The question is which strain along [0001] under uniaxial stress gives Lu (hcp) a volume per atom of 27.25 Å³, to within 0.04 Å³. I answered it with PBEsol calculations in the unnamed code. Runs are only available at -2, -1, 0, +1 and +2 %.

Starting at 0 %: 27.46 Å³. The value is too high, and since stretching a crystal usually gives it more volume, the next run uses −2 %. It gives 27.10 Å³. A straight line through the last two runs reaches the target at about −1.2 %. The nearest available setting is −1 %, which gives 27.28 Å³. This is within the tolerance, and the search is done.